## Adjustment of share of Te replaced by Se to set the electron affinity of BiSbTe3 (single layer)

The share of Te replaced by Se at which BiSbTe3 (single layer) has an electron affinity of 5.04 eV (tolerance 0.02 eV) is determined from a series of PBE calculations with GPAW 26.7.0. Calculations are available only at 0, 33.3, 83.3 and 100 %.

An initial calculation at 33.3 % gives 4.62 eV. Below target, direction unknown. A second run at 100 % gives 5.10 eV. The target lies between the results at 33.3 % and 100 %, so the next run is at 83.3 %, between the two. It gives 5.04 eV. The deviation from the target 5.04 eV is within the tolerance, so the search stops here.